Which of 9 chlorine-doped crystals has a change in volume per atom of 0.92 %, within 0.20 %? The change in volume per atom is calculated with PBEsol in VASP, one candidate at a time. The table below lists the distance to the site's neighbours for each candidate, taken from earlier calculations.

```
candidate    crystal structure                      defect  mean distance to neighbours (Å)
Sn2Sb2Te5                   Cm  Cl-doped, cell of 36 atoms                             3.11
ZrHfSi2O8                  I-4  Cl-doped, cell of 24 atoms                             2.26
Si                     diamond  Cl-doped, cell of 32 atoms                             2.68
TiO2                  P4_2/mnm  Cl-doped, cell of 24 atoms                             2.37
Zn4Be2Se3S3                 Cm  Cl-doped, cell of 36 atoms                             2.46
Ta3Nb3B4C2               P-3m1  Cl-doped, cell of 36 atoms                             2.55
Ti5S8                     C2/m  Cl-doped, cell of 26 atoms                             2.56
Zr2SN2                P6_3/mmc  Cl-doped, cell of 30 atoms                             2.99
LaTi2BiO6                  R32  Cl-doped, cell of 30 atoms                             2.50
```

Among chlorine-doped crystals, a larger distance to the site's neighbours has in earlier results mostly gone with a smaller change in volume per atom. The search makes use of this.

1. First, Cl-doped Ta3Nb3B4C2 is calculated, giving 3.15 %.
2. The result exceeds the target, so the search turns to a larger distance to the site's neighbours. With Cl-doped Zr2SN2, whose distance to the site's neighbours is 2.99 Å, the value is 0.96 %.

This crystal is the one sought, and the search ends here.